## Searching among crystals that contain lead for a crystal with a prescribed band gap

We search 13 crystals that contain lead for a crystal with a band gap of 0.623 eV, accepting deviations up to 0.100 eV. Each candidate is calculated separately with HSE06@PBE in GPAW. All calculations start from crystal structures that had been relaxed beforehand with PBEsol. The candidates are listed below together with their mean atomic mass, which is known beforehand.

| candidate | structure | mean atomic mass (u) |
|---|---|---|
| Cd5PbTeS5 | Cm | 88.10 |
| CaZr2PbO6 | Amm2 | 52.57 |
| Li2Ta2PbO7 | I4/mmm | 57.91 |
| Mg2Pb3SeS4 | Imm2 | 87.74 |
| NbPb2BiO6 | Amm2 | 81.23 |
| KPbBr3 | Amm2 | 97.20 |
| SrCaSnPbO6 | I-4 | 54.96 |
| Al2PbO4 | Ama2 | 46.45 |
| CsKPb2Br6 | P4/mmm | 106.58 |
| Pb4SeS3 | Pm-3m | 125.49 |
| In2PbO4 | Ama2 | 71.55 |
| Pb2SeS | Pmmn | 131.36 |
| Mg2Zn3PbTe6 | P3m1 | 101.46 |

Among crystals that contain lead, a higher mean atomic mass has in earlier results mostly gone together with a smaller band gap. The search uses this to decide which candidate to try.

As the first candidate we take CsKPb2Br6. Its band gap comes out at 2.126 eV. The result is above the target, so we continue with Pb2SeS, a candidate with a higher mean atomic mass (131.36 u), and obtain 0.635 eV. With this value inside the tolerance, the crystal sought has been found, and the search ends after two runs.